## The volume per atom of SnO (Pmn2_1) as a function of biaxial strain in the (100) plane: locating the target

This part of the work searches over biaxial strain in the (100) plane for SnO (Pmn2_1) until its volume per atom matches 18.53 Å³ to within 0.02 Å³, using CHGNet 0.3.0+D3(BJ) calculations in the chgnet package. Only -1.5, -1, -0.5 and 0 % are open to us as settings for the runs.

At 0 %, the starting point, the result is 18.68 Å³. Our current value is too high, and stretching a crystal usually gives it more volume. That tells us which side to search, so the next setting was −0.5 %, giving 18.53 Å³. This meets the target of 18.53 Å³ within the tolerance, and the search is finished.